Worked example: the share of Mg replaced by Ca at which MgF2 (rutile) reaches a given lattice parameter c

We wish to know the share of Mg replaced by Ca at which the lattice parameter c of MgF2 (rutile) comes to 3.2211 Å, give or take 0.0200 Å. Calculations with PBE, carried out in Quantum ESPRESSO, will settle the question. Only the settings 0, 25, 50, 75 and 100 % can be computed. Intermediate values are not available.

A first calculation at 75 % yields 3.4610 Å. We are above the target, but with only one point we cannot say which way to move. A run at 50 % gives 3.3486 Å. A linear estimate from the last two runs puts the target at roughly 22 %. The nearest setting we can use is 25 %, and there the result is 3.2245 Å. This meets the target of 3.2211 Å within the tolerance, and the search ends after three runs.